# Choice of the pressure for a prescribed lattice parameter a of TiAlBi2O6 (Fm-3m)

Calculations with PBEsol (Quantum ESPRESSO) are used to find the pressure that brings the lattice parameter a of TiAlBi2O6 (Fm-3m) to 7.68 Å, within 0.01 Å. Calculations are available only at the following settings: 0, 3, 6 and 9 GPa.

An initial run at 3 GPa gives 7.64 Å. The current value is too low. Since pressure usually shortens the lattice parameters, the next run uses 0 GPa and gives 7.68 Å. This lies within the tolerance, and the search ends.